The question addressed here is what share of In replaced by Sc gives YAl2InN4 (P3m1) a mean nearest-neighbour distance of 1.9734 Å, to within 0.0006 Å. Each step is a calculation with PBE, carried out in VASP. The available settings are limited to 0, 33.3, 66.7 and 100 %.

Run 1 is at 100 % and gives 1.9718 Å. An undershoot at the very first run, which used the outermost setting, leaves a single direction open. Moving one step in that direction, to 33.3 %, gives 1.9781 Å. The runs at 33.3 % and 100 % enclose the target, so the next setting is 66.7 %, between them. The result is 1.9748 Å. Neither 66.7 % nor 100 % gives a result within the tolerance, although 1.9734 Å lies between them. Of the two, 66.7 % is nearer, with 1.9748 Å. A linear estimate between the two results puts the target at about 82 %.

All of the runs described above are given in the following table, in the order in which they were made.

| share replaced (%) | mean nearest-neighbour distance (Å) |
|---|---|
| 100 | 1.9718 |
| 33.3 | 1.9781 |
| 66.7 | 1.9748 |